**Sr2CrN3 (P-1): adjusting pressure to reach a required minimum direct gap**

The task is to find the pressure at which Sr2CrN3 (P-1) has a minimum direct gap of 2.02 eV, to within 0.01 eV. Calculations with HSEsol, run in VASP, are used for this. Structural relaxation preceded the calculations and was done with r2SCAN. Runs can be carried out at 0, 3, 6 and 12 GPa, and at no other setting.

At 3 GPa, the starting point, the result is 1.98 eV.

This is too low. One run does not show which direction to take, so a second run is made at 6 GPa, giving 1.96 eV.

A linear estimate gives about -3.0 GPa. The next run uses the nearest available setting, 0 GPa, and yields 2.02 eV.

The target is reached within the tolerance after three runs, and the search ends here.

The following table gives the runs in the sequence in which they were carried out.

```
pressure (GPa)  minimum direct gap (eV)
3                                  1.98
6                                  1.96
0                                  2.02
```